Which of the 11 crystals that contain indium reaches a density of 4.975 g/cm³, within 0.200 g/cm³? We answer this by calculating candidates one at a time with PBEsol in the unnamed plane-wave code. The mean atomic mass is already known for each candidate and is listed in the table below.

```
candidate     structure  mean atomic mass (u)
Ga3In5Sb8         I-4m2                109.83
In3Co4Au          P-6m2                 97.15
Al3Ga2InN6           Pm                 34.94
LiIn2BiSeS         Imm2                 92.77
InAu3              Pmm2                176.43
AlInP2            P-6m2                 50.94
Sc4InBN6           P3m1                 32.46
Ga3In2N5             C2                 50.88
AlIn3BiAs3         Amm2                100.65
AlGa2InSbAs3         Cm                 78.47
NbIn2SbO8            Cm                 47.69
```

A useful guide comes from earlier results for crystals that contain indium: where the mean atomic mass is higher, the density is mostly higher as well. The first candidate is NbIn2SbO8, and its density comes out as 5.565 g/cm³. Too high. We therefore moved to a lower mean atomic mass and took Al3Ga2InN6, with 34.94 u. It yields 5.034 g/cm³. This crystal is the one we were looking for, so the search stops here.